**The formation energy of crystals of three elements and selection of a candidate with the target value**

A crystal with a formation energy of −1.865 eV/atom, within 0.060 eV/atom, was searched for among 9 crystals of three elements. To this end, the formation energy was computed with SevenNet 0.13.0, using SevenNet-0+D3(BJ), for one candidate at a time. The mean atomic mass of each candidate, which is already known, is listed in the following table.

| candidate | structure | mean atomic mass (u) |
|---|---|---|
| Sn3PbO8 | Cmmm | 57.61 |
| Rb2Sn2O3 | R-3m | 65.19 |
| Zr3HfSe8 | I-42m | 90.33 |
| HfTiCl8 | P-1 | 51.00 |
| Si3SnO8 | P3 | 27.58 |
| Mg2SiO4 | Pbam | 20.10 |
| LiLuF4 | I4_1/a | 42.98 |
| MgSnO2 | Imma | 43.75 |
| W4Te3Se5 | P3m1 | 126.08 |

Candidates were selected with the help of earlier results for crystals of three elements, which show that a higher mean atomic mass mostly coincides with a higher formation energy. The calculation for Si3SnO8, chosen as the first candidate, yielded −2.456 eV/atom. The value being below the target, the next candidate was HfTiCl8, which has a higher mean atomic mass (51.00 u). It gave −1.871 eV/atom. This crystal is therefore the one that was sought, and the search was ended.